### Picking a candidate from crystals that contain cadmium by minimum direct gap

We are looking among 11 crystals that contain cadmium for one with a minimum direct gap of 2.82 eV, give or take 0.07 eV. Candidates are calculated one by one with HSE06 in the unnamed code. Structural relaxation was done separately and earlier, with r2SCAN.

The mean atomic mass of each candidate is already known and is listed below.

| candidate | structure | mean atomic mass (u) |
|---|---|---|
| CaCdSn2P4 | I-4 | 64 |
| CdCu2SiTe3Se | Cm | 91 |
| Zn2CdO3 | Imm2 | 49 |
| Zn2CdSe3 | Imm2 | 80 |
| TiCdN2 | P3m1 | 47 |
| ZnCd5S6 | P3m1 | 68 |
| Cd3HgSe4 | P3m1 | 107 |
| Zn2CdTe2S | Cm | 88 |
| CdZnS2 | Pmn2_1 | 60 |
| Cd2Ge2Sb3P | C2 | 96 |
| Zn2CdS3 | Imm2 | 57 |

Among crystals that contain cadmium, those with a higher mean atomic mass mostly have a smaller minimum direct gap, judging by earlier results. That shapes which candidate we try.

First up is CdZnS2, with a minimum direct gap of 2.59 eV.

Below target, so on to Zn2CdS3, where the mean atomic mass is lower (57 u). It gives 2.77 eV.

That matches the target of 2.82 eV, and the search ends with this crystal.